Screening crystals of space group P3m1 for a target minimum direct gap

This section reports on a search among 11 crystals of space group P3m1 for one with a minimum direct gap of 2.7 eV, with a tolerance of 0.1 eV. Each candidate is calculated in turn with PBEsol in VASP. Earlier calculations provide the volume per atom for every candidate, as set out in the following table.

| candidate | volume per atom (Å³) |
|---|---|
| Pb6Te2SeS3 | 35.5 |
| LuYSc2O6 | 11.8 |
| MgCdTeSe | 30.5 |
| Mg8SeS7 | 22.9 |
| Mg2Zn2Se3S | 23.4 |
| MgPbSeS | 30.1 |
| MgCd7Se2S6 | 25.4 |
| Mg6Te2Se3S | 27.7 |
| Mg2Zn3PbTe6 | 32.2 |
| MgZnPbS3 | 19.4 |
| GaB2As2P | 15.6 |

The choice among the candidates draws on earlier results for crystals of space group P3m1, in which those with a larger volume per atom mostly have a smaller minimum direct gap.

The first candidate is Pb6Te2SeS3, whose minimum direct gap comes out as 0.8 eV. Because the result is too low, a candidate with a smaller volume per atom followed, namely Mg8SeS7 with 22.9 Å³. The calculated value is 2.7 eV. The result matches the target of 2.7 eV, so this is the crystal that was looked for.